The target is a minimum direct gap of 0.951 eV for GaAlAs2 (Cm), within 0.010 eV. I varied the biaxial strain in the (100) plane and calculated each setting with WC in SIESTA 5.4.2. The geometries come from an earlier relaxation with PBEsol. That is not the method behind the values here. The runs are limited to -1.6, -0.8, 0, +0.8 and +1.6 %.

Starting at −1.6 %, I got 1.027 eV. My first run sat at the very end of the available settings. Its value came out too high. So the search can only move in one direction. I ran 0 % next. The result is 1.002 eV. That step went the right way but not far enough. So I went further, to +0.8 %. It gives 0.957 eV. This is close enough to 0.951 eV. The search ends after three runs.